This search determines the biaxial strain in the (001) plane that brings the in-plane stress of Fe13Co3 (P4/mmm) to -7.275 GPa, within 0.700 GPa. Calculations use PBE and are performed in Quantum ESPRESSO 7.5. Runs are available only at the following settings: -3, -1.5, +1.5 and +3 %.

The first run is made at -1.5 % and gives -3.548 GPa.
As more stretching needs more tensile stress, a value that is too high indicates on which side to continue. The next run uses -3 % and yields -7.231 GPa.
The result agrees with the target of -7.275 GPa within the tolerance. The search is complete after two runs.